To locate the shear strain ε_xy at which AlN (zinc blende) attains a shortest interatomic distance of 1.885 Å within 0.001 Å, we performed PBEsol calculations in the unnamed code at several settings. The setup permits computations at 0, +0.29, +0.57, +0.86, +1.14, +1.43, +1.71 and +2 %, and no further settings are included in the series.

The first run, at 0 %, gives 1.896 Å.
With the first run placed at the outermost setting and its result above the target, every remaining candidate lies on one side. The next step is +0.86 %, and it gives 1.891 Å.
Drawing a straight line through the two most recent results, we estimate that the target is reached near +1.89 %. We therefore run at +2 %, the closest available setting, and obtain 1.885 Å.
The target of 1.885 Å is thus met within the tolerance, which concludes the search.